This search looks through 9 crystals of space group P-3m1 for a maximum zone-centre phonon frequency without LO shift of 368.95 cm⁻¹, within 10.00 cm⁻¹. I ran PBE calculations in VASP for one candidate after another.

The volume per atom of each candidate is known from earlier calculations and is listed below.

| candidate | volume per atom (Å³) |
|---|---|
| Ge2PbS3 | 22.27 |
| Li2ScAlO4 | 11.42 |
| Al3Co | 14.36 |
| Na2LiF3 | 11.39 |
| KNaCl2 | 27.48 |
| GeSn2S3 | 23.30 |
| Li2SnN2 | 10.30 |
| RbAu3O2 | 26.94 |
| CuAg3Sn4 | 22.72 |

Earlier results for crystals of space group P-3m1 show that those with a larger volume per atom mostly have a lower maximum zone-centre phonon frequency without LO shift. I use this to guide the choice.

My first calculation was for GeSn2S3. It gave 230.49 cm⁻¹. To bring the value up, I picked Ge2PbS3, with a smaller volume per atom (22.27 Å³), and got 241.45 cm⁻¹. The result is below the target. Next came Li2ScAlO4, with a smaller volume per atom of 11.42 Å³, which gave 925.83 cm⁻¹. The result is above the target. Next came Al3Co, with a larger volume per atom of 14.36 Å³, which gave 362.56 cm⁻¹. With this result inside the tolerance, I have found the crystal, after four runs.